This report follows a search among 12 crystals of space group Imm2 that contain carbon. The target is a density of 5.0 g/cm³ within 0.1 g/cm³, and we calculate each candidate with LDA in CP2K. Each candidate comes with a known mean atomic mass, listed below.

```
candidate  mean atomic mass (u)
Si8GeC                       31
Si5Ge2C3                     32
ZrSi2Ge2C                    51
Si2Ge2SnC                    55
Si7Ge4C3                     37
Si5Ge4C                      44
Ge2C                         52
Ge3C2                        48
Si4SnC                       41
Si2Ge2PbC                    70
Si4GeC                       33
Si2SnC3                      35
```

Among crystals of space group Imm2 that contain carbon, a higher mean atomic mass mostly goes with a higher density, according to earlier results. The search uses this to pick candidates.

The first candidate is Si2Ge2PbC, and its density comes out at 6.2 g/cm³. To bring the value down, we take Si2Ge2SnC, a crystal with a lower mean atomic mass of 55 u. The result is 5.0 g/cm³. This crystal is the one the search looks for, so it ends here.